Selecting among crystals that contain zinc by elastic constant C33

We seek, among 12 crystals that contain zinc, a crystal whose elastic constant C33 equals 53.94 GPa to within 3.00 GPa, calculating the elastic constant C33 of each candidate in turn with UPET using PET-OMat-S+D3(BJ). Earlier calculations provide the volume per atom for every candidate, as summarised below.

| candidate | volume per atom (Å³) |
|---|---|
| MgZn3Hg2Se6 (P31m) | 25.3 |
| ZnHgI4 (P-4m2) | 37.8 |
| Zn3TeSe2 (I-4m2) | 24.5 |
| Zn5Te3S2 (R3m) | 24.6 |
| ZnCd2Te3 (I-4m2) | 32.4 |
| Sc2Zn2S5 (P-3m1) | 18.5 |
| CsZnSb (P-6m2) | 35.8 |
| MgZnSe2 (R3m) | 24.3 |
| Zn3TeS2 (P3m1) | 22.2 |
| ZnPbI4 (P3m1) | 35.8 |
| ZnAlGaSe4 (I-4) | 23.7 |
| ZrZnI6 (R3) | 36.4 |

Earlier results for crystals that contain zinc point to a common trend: where the volume per atom is larger, the elastic constant C33 is mostly lower. This relation guided the choice of candidates. Calculated first, Sc2Zn2S5 has an elastic constant C33 of 84.10 GPa. Because the last value is too high, MgZnSe2 is chosen next for its larger volume per atom of 24.3 Å³, yielding 95.40 GPa. With MgZnSe2 the search moves away from the target, which indicates that the volume per atom alone does not decide the outcome. As the result exceeds the target, the search turns to a crystal with a larger volume per atom, namely ZnCd2Te3 (32.4 Å³), and obtains 54.79 GPa. This value matches the target of 53.94 GPa within the tolerance, so this crystal is the one sought.